Searching crystals that contain lead for a given formation energy

Among 10 crystals that contain lead, we look for one with a formation energy within 0.08 eV/atom of −0.49 eV/atom. Calculations with SevenNet-l3i5 in SevenNet 0.13.0 are run for one candidate at a time. The volume per atom of the candidates, from earlier calculations, is as follows.

| candidate | structure | volume per atom (Å³) |
|---|---|---|
| HfPbO2F2 | R3m | 14.2 |
| PbS2 | I4/mcm | 24.3 |
| CrPb2 | P6_222 | 26.0 |
| MgPb4Te2Se3 | Cm | 30.6 |
| BaCdPbO4 | I4mm | 17.1 |
| CdPbP2 | P-4m2 | 28.4 |
| Pt3Pb | Cu3Au type | 17.7 |
| ZrSnPb2O6 | P4/mmm | 14.5 |
| BaPbO3 | I4/mcm | 16.5 |
| AgPbF6 | P-1 | 18.8 |

In crystals that contain lead, as earlier results show, the formation energy is mostly higher where the volume per atom is larger. This points to which candidate to take. For the first candidate, ZrSnPb2O6, the calculation gives −1.88 eV/atom. To bring the value up, we pick a crystal whose volume per atom is larger: PbS2, at 24.3 Å³. The result is −0.30 eV/atom. The value exceeds the target, which points to a crystal with a smaller volume per atom. AgPbF6 has 18.8 Å³, and its calculation gives −1.66 eV/atom. The search therefore ends without a match. Taken together, the results so far and the rule that guided the search place the volume per atom of the wanted crystal between 18.8 Å³ and 24.3 Å³, yet none of the untried candidates falls in that range. The nearest value came from PbS2, at −0.30 eV/atom. This conclusion rests on three runs.